Problem: at which biaxial strain in the (0001) plane does the volume per atom of GaTlTeSe (P3m1) reach 29.813 Å³, to within 0.070 Å³? We answer this with PBE+D3(BJ) calculations in VASP 6.6.1. Keep in mind that calculations are available only at -3.6, -2.4, -1.2 and 0 %, so the answer has to be one of these settings.

At 0 %, the first calculation yields 30.185 Å³.

So far the result is too high. Recall that stretching a crystal usually gives it more volume. Following that, we try −1.2 % next and obtain 29.767 Å³. The target is met within the tolerance, and the search is complete.